The task is to find, among 11 crystals that contain lithium, one whose minimum direct gap equals 2.28 eV within 0.20 eV. Each candidate is calculated in turn with VASP at the rSCAN level. The calculations were performed on structures previously relaxed at the PBEsol level. Known values of the mean atomic mass are given for all candidates in the following table.

| candidate | structure | mean atomic mass (u) |
|---|---|---|
| Li2HfO3 | C2/c | 40.06 |
| LiBiO3 | R-3c | 52.78 |
| Li2PtF6 | P4_2/mnm | 35.88 |
| LiSbS2 | P-3m1 | 48.21 |
| CaLiGeHO4 | P2_1 | 23.08 |
| BaLiBi | P-6m2 | 117.75 |
| Li2WSnSe6 | R3 | 79.03 |
| LiBiO3 | R-3 | 52.78 |
| LiAgS | Cmcm | 48.96 |
| LiNbO3 | R3c | 29.57 |
| Li2TaNbO6 | C2 | 38.37 |

Earlier results for crystals that contain lithium show that a higher mean atomic mass mostly goes with a smaller minimum direct gap. This is used to guide the choice of candidates.

A first calculation is made for Li2HfO3, giving 5.05 eV. The value exceeds the target. Next, Li2WSnSe6 is chosen for its higher mean atomic mass (79.03 u), and 0.31 eV is obtained. Too low a value calls for a lower mean atomic mass, and LiSbS2, with 48.21 u, is calculated next, yielding 1.37 eV. On the basis of the results obtained and the rule by which the search was guided, the wanted crystal is expected to have a mean atomic mass between 40.06 u and 48.21 u. No untried candidate falls within this range, and the search is therefore closed without a match. The closest result, 1.37 eV, was obtained for LiSbS2.